The target is a lattice parameter a of 6.264 Å for ZrInCu2 (Heusler), with a tolerance of 0.006 Å. The setting to be varied is the pressure. All runs use PBEsol in VASP. Calculations are available only at the following settings: 0, 2, 4, 6 and 8 GPa.

A first calculation at 0 GPa yields 6.346 Å. The current value is too high. We recall that pressure usually shortens the lattice parameters. This points to 2 GPa as the next setting, and the calculation gives 6.315 Å. On a linear estimate, the target lies at about 5.3 GPa. The nearest setting we can use is 6 GPa. There the value is 6.260 Å. The target of 6.264 Å is thus met. The search required three runs.

The table gives every run from the steps above. Rows follow the order of calculation.

```
pressure (GPa)  a (Å)
0               6.346
2               6.315
6               6.260
```